At which biaxial strain in the (001) plane does the density of Fe8Co7Ni (P4/mmm) reach 8.39 g/cm³, within 0.01 g/cm³? Calculations with PBE in VASP answer this. Only the values -3, -2, -1 and 0 % can be sampled in the calculations.

The search begins at 0 %, which gives 8.27 g/cm³. The value so far is too low. We know that stretching a crystal usually lowers its density. The next run therefore used -1 %. It gave 8.33 g/cm³. A straight line through the last two runs reaches the target at about -2.0 %. The nearest available setting is -2 %, which gives 8.36 g/cm³. A linear estimate from the last two runs puts the target near -3.0 %. The closest setting is -3 %. It gives 8.39 g/cm³. This result lies close enough to the target of 8.39 g/cm³. The search stops after four runs.

For reference, every run is listed below in the order it was made.

| strain (%) | density (g/cm³) |
|---|---|
| 0 | 8.27 |
| -1 | 8.33 |
| -2 | 8.36 |
| -3 | 8.39 |